For KLaSn2O6 (P4/mmm), the pressure is varied until the lattice parameter c comes to 8.0978 Å within 0.0070 Å. Method: PBEsol, program: Quantum ESPRESSO. Runs are possible only at the following settings: 0, 2.5, 5, 7.5 and 10 GPa.

Run 1, at 0 GPa: 8.1729 Å.

The value so far is too high. Since pressure usually shortens the lattice parameters, the next setting was taken on the side this indicates: 2.5 GPa, which gave 8.1343 Å.

A straight line through the last two runs reaches the target at about 4.9 GPa. The nearest available setting, 5 GPa, gives 8.0986 Å.

The result lies within the tolerance of the target, so the search was ended after three runs.